Tuning the uniaxial stress of MoP (P6_3/mmc) by strain along [1-100] under uniaxial stress

For MoP (P6_3/mmc), the strain along [1-100] under uniaxial stress that gives a uniaxial stress of -8.868 GPa, within 0.800 GPa, is sought with PBEsol calculations in VASP. Runs can be made at -3, -1.5, +1.5 and +3 % and at no other settings.

The first run, at -1.5 %, gives -4.294 GPa. It is known that more stretching needs more tensile stress. With the current value too high, the next setting is -3 %, giving -8.800 GPa. That is close enough to -8.868 GPa, within tolerance, so no further run is made.